The task is to find, among 12 crystals that contain boron, a crystal whose formation energy is −1.463 eV/atom within 0.100 eV/atom. Calculations with PBE+U in VASP treat one candidate after another.

The candidates and their known mean atomic masses are as follows.

| candidate | mean atomic mass (u) |
|---|---|
| Ba2NiB6O12 (R-3) | 28.1 |
| Fe3Co3B4O12 (R3) | 26.3 |
| Eu3Fe2Rh6B6 (Fmmm) | 73.5 |
| EuB2O4 (Pbcn) | 33.9 |
| Eu2WB2 (P4_2/mnm) | 101.9 |
| Mg3Mn3B4O12 (R3) | 21.5 |
| GdBS3 (Pna2_1) | 52.8 |
| Mg3VB2O8 (Pmc2_1) | 19.5 |
| GdLuNi8B2 (P6/mmm) | 68.6 |
| EuOs4B4 (P4_2/n) | 106.2 |
| MnCo3B4O12 (R-3) | 23.3 |
| MnB2O4 (C2/c) | 20.1 |

For crystals that contain boron, previous calculations show a trend: the mean atomic mass and the formation energy mostly rise together. A higher mean atomic mass therefore suggests a higher formation energy. We begin with MnB2O4. Its formation energy comes out as −2.614 eV/atom. The last value is too low. A higher mean atomic mass points to GdBS3, at 52.8 u, which gives −1.512 eV/atom. With a value this close to the target of −1.463 eV/atom, this crystal is the answer, found after two runs.